Lattice parameter a of C (R-3m) as a function of share of C replaced by B

Target: lattice parameter a of C (R-3m) at 2.508 Å ± 0.002 Å. Variable: share of C replaced by B. Method GFN1-xTB, program tblite. Runs are available only at 0, 3.12, 6.25 and 12.5 %.

First run at 0 % gives 2.458 Å. Result of the first run is below the target. That run already sat at the limit of the range, so the search can only move one way. 3.12 % gives 2.470 Å. From a linear fit to the last two runs, target near 13.0 %. Closest setting 12.5 % gives 2.508 Å. This is within the tolerance around the target of 2.508 Å, so the search ends here after three runs.

The runs so far are listed below in chronological order.

\begin{tabular}{lr}
\hline
share replaced (\%) & a (Å) \\
\hline
0 & 2.458 \\
3.12 & 2.470 \\
12.5 & 2.508 \\
\hline
\end{tabular}